Calculations with PBEsol, run in Quantum ESPRESSO, are used here to find the biaxial strain in the (111) plane that brings the mean nearest-neighbour distance of VNiSi (half-Heusler) to 2.336 Å within 0.001 Å. Runs are possible at 0, +1.5, +3 and +4.5 %, and at no other settings.

At 0 %, the starting point, the result is 2.347 Å.

With the first run at a limit of the range and its value too high, the remaining candidates all lie on one side. Trying +1.5 % next gives 2.336 Å. Close enough: the search is complete.